Using VASP 6.6.1 with r2SCAN, 10 films that contain silicon are screened one at a time for a work function of 4.373 eV, within 0.040 eV. From earlier calculations, the mean nearest-neighbour distance of each candidate is:

\begin{tabular}{lrrr}
\hline
candidate & crystal structure & film & mean nearest-neighbour distance (Å) \\
\hline
SiC(100) & Pmma & 7.5 Å & 1.761 \\
Si4SnC(100) & Imm2 & 7.1 Å & 2.145 \\
Pt2SiGe(100) & Pmma & 4.9 Å & 2.442 \\
NiPtSi2(100) & Pmn2\_1 & 5.2 Å & 2.285 \\
LaRhSi3(100) & I4mm & 8.5 Å & 2.526 \\
ZrCuSiAs(100) & P4/nmm & 5.5 Å & 2.520 \\
Mg2Si(311) & antifluorite & 5.7 Å & 2.522 \\
Si4C(11-20) & R3m & 7.0 Å & 2.085 \\
Hf3Si2(100) & P4/mbm & 7.0 Å & 2.599 \\
CoNiPdSi6(100) & Imm2 & 3.8 Å & 2.306 \\
\hline
\end{tabular}

Earlier results for films that contain silicon show that those with a larger mean nearest-neighbour distance mostly have a smaller work function. This guides the choice of candidates.

First up is NiPtSi2(100), at 4.761 eV.

That is too high, so a crystal with a larger mean nearest-neighbour distance is next: LaRhSi3(100), with a mean nearest-neighbour distance of 2.526 Å. It gives 3.975 eV.

From the last two results, a linear estimate calls for a mean nearest-neighbour distance of roughly 2.404 Å. Next is Pt2SiGe(100), with 2.442 Å, returning 4.953 eV.

On a linear estimate, the target corresponds to a mean nearest-neighbour distance of about 2.492 Å. Running ZrCuSiAs(100), the closest remaining candidate at 2.520 Å, gives 4.675 eV.

Too high. Moving to a larger mean nearest-neighbour distance, the next candidate is Mg2Si(311) (2.522 Å), which gives 4.361 eV.

That matches the target of 4.373 eV, and the search ends after five runs.